Using VASP 6.6.1 with r2SCAN+rVV10, the workflow calculates the band gap of 9 crystals that contain phosphorus one by one until it finds a value of 1.09 eV, within 0.06 eV. Before these calculations, the crystal structures had been relaxed with a different method, PBEsol. For all candidates the mean atomic mass is known in advance, as the following table shows.

```
candidate   structure  mean atomic mass (u)
GaBPN            P3m1                    31
Ga5SbAs2P2      I-4m2                    68
AlIn3SbP3        Pmm2                    73
In4B2Sb3P3       P3m1                    78
AlBPN            P3m1                    21
SrLiP           P-62m                    42
CaZn2P2         P-3m1                    47
In5SbAs2P2      I-4m2                    91
BaHfPCl           R3m                    96
```

For crystals that contain phosphorus, a higher mean atomic mass has mostly been found together with a smaller band gap in earlier results. The search uses this to decide which candidate to calculate next. The first calculation, for AlBPN, yields 1.50 eV. With the last result too high, SrLiP is chosen next for its higher mean atomic mass of 42 u. Its calculation gives 1.63 eV. For SrLiP the value moved away from the target, which the rule of thumb did not predict. The mean atomic mass therefore does not decide the outcome alone, and the search continues. Since the result lies above the target, a crystal with a higher mean atomic mass is taken next: Ga5SbAs2P2, at 68 u, which gives 0.86 eV. With the last result too low, CaZn2P2 is chosen next for its lower mean atomic mass of 47 u. Its calculation gives 1.07 eV. With this value the crystal meets the requirement, and no further candidates need to be calculated.